Target: an entropy at 298 K of 22.5 J/(K·mol of atoms) for LiZnP (half-Heusler), with a tolerance of 0.2 J/(K·mol of atoms). The setting to vary is the pressure, and the calculations use PBEsol in Quantum ESPRESSO. We can only run the calculations at 0, 3, 6 and 12 GPa.

We start at 0 GPa and get 24.4 J/(K·mol of atoms).

The value from the first run, made at the extreme setting, is too high. With only one direction left, we take 3 GPa next. The result is 23.3 J/(K·mol of atoms).

From the last two runs, a linear estimate points to 5.2 GPa. Rounding to the nearest available setting, we run at 6 GPa and obtain 22.4 J/(K·mol of atoms).

The value lies within the tolerance of the target, so no further runs are needed.